The volume per atom of ZrMoN2 (P-3m1) was to be brought to 10.767 Å³, within 0.010 Å³, by choice of the pressure. The runs used PBEsol in VASP 6.6.1. Runs were possible only at the following settings: 0, 2.5, 5 and 7.5 GPa.

The first run, at 0 GPa, gave 10.856 Å³. Because pressure lowers the volume per atom and the value so far was too high, the setting 5 GPa was tried next. It gave 10.681 Å³.

A straight line through the last two runs reached the target at about 2.5 GPa. The nearest setting available, 2.5 GPa, gave 10.766 Å³. This was within the tolerance, and the search ended after three runs.